Among 14 films with (110) faces that contain sulfur, the target is a work function of 2.6 eV to within 0.1 eV. Calculations use PBEsol in VASP 6.6.1 and treat one candidate at a time.

Earlier calculations already provide the mean nearest-neighbour distance for each candidate. These values are:

| candidate | crystal structure | film | mean nearest-neighbour distance (Å) |
|---|---|---|---|
| NiS(110) | rock salt | 9.9 Å | 2.2403 |
| PdPtS2(110) | Pmm2 | 6.0 Å | 2.2501 |
| EuS(110) | rock salt | 12.1 Å | 2.8056 |
| Si4SO7(110) | – | 12 Å, S at the surface | 1.7885 |
| RuS2(110) | Pa-3 | 5.9 Å | 2.1812 |
| TaReTe2S2(110) | Imm2 | 10.2 Å | 2.4702 |
| LuS(110) | rock salt | 11.3 Å | 2.6167 |
| Ta4SeS(110) | P4mm | 9.4 Å | 2.5690 |
| PtReTe2S2(110) | Imm2 | 5.1 Å | 2.3960 |
| NiCuSe2S2(110) | P2/m | 11.6 Å | 2.2667 |
| LuSc2S3(110) | – | 11 Å, Lu at the surface | 2.5566 |
| PbS(110) | rock salt | 6.3 Å | 2.8703 |
| ScS(110) | rock salt | 14.6 Å | 2.5379 |
| CsRbPt3S4(110) | Fmm2 | 8.3 Å | 2.5423 |

The search draws on a trend seen earlier for films with (110) faces that contain sulfur: a larger mean nearest-neighbour distance mostly comes with a smaller work function.

For ScS(110), the first candidate, the work function comes out at 3.1 eV. The result exceeds the target. Moving to a larger mean nearest-neighbour distance, we take LuS(110) (2.6167 Å), which gives 3.1 eV. To bring the value down, EuS(110) is chosen for its larger mean nearest-neighbour distance of 2.8056 Å. It yields 2.6 eV. With this result the crystal in question is found, after three runs.